Finding the biaxial strain in the (0001) plane at which MnGeN2 (P3m1) has the desired net spin moment per atom

This search concerns MnGeN2 (P3m1): which biaxial strain in the (0001) plane brings its net spin moment per atom to 0.809 μB, within 0.010 μB? Each run is a calculation with PBEsol in CP2K. Structural relaxation had been carried out earlier with PBE, not with the method of these calculations. Runs can be carried out at the following settings only: -2, -1, 0, +1 and +2 %.

At 0 %, the first calculation yields 0.723 μB.

The value is too low, but a single run does not indicate the direction. A second run at +1 % gives 0.804 μB. The target is 0.809 μB, and this result falls within the tolerance. The search ends after two runs.